Screening crystals of space group Amm2 for a chosen density

Goal: find, among 12 crystals of space group Amm2, one with a density of 3.1 g/cm³ (±0.2 g/cm³). Each candidate is calculated in turn with MACE-MPA-0 in MACE 0.3.16. Each candidate's mean atomic mass is known in advance:

```
candidate    mean atomic mass (u)
Eu2Al5GaPt2                 89.87
Ti3Ni5                      54.63
ZrHf3O8                     62.89
TaNbSbAsO10                 45.04
Zr3TiO8                     37.46
Sr3Ca3Hg4                  118.55
ScNbGa2Sb2                  86.80
Al2B2PN3                    18.57
TaPb2BiO6                   90.03
K2TaVO6                     40.61
Ga3InSbAs3                  83.81
Ta2Ag2P3Cl3                 77.69
```

The choice uses a trend from earlier results for crystals of space group Amm2: where the mean atomic mass is higher, the density is mostly higher too.

The first candidate is Ga3InSbAs3, with a density of 5.2 g/cm³. Above the target. A lower mean atomic mass is tried with TaNbSbAsO10 (45.04 u), which gives 4.5 g/cm³. Since the value is too high, the next candidate is Al2B2PN3, whose mean atomic mass is lower (18.57 u). Result: 3.1 g/cm³. This crystal fits, so the search stops.